The lattice parameter a of BiSb3Te3Se3 (R3m) should come to 4.1426 Å, give or take 0.0060 Å. We vary the pressure and compute the lattice parameter a with r2SCAN+D3(BJ) in VASP 6.6.1. We can only run the calculations at 0, 1.5, 3, 4.5 and 6 GPa.

Starting at 0 GPa yields 4.1776 Å. So far the result is too high. We know that pressure usually shortens the lattice parameters. This points to 1.5 GPa, which gives 4.1460 Å. This is within the tolerance, so the search ends.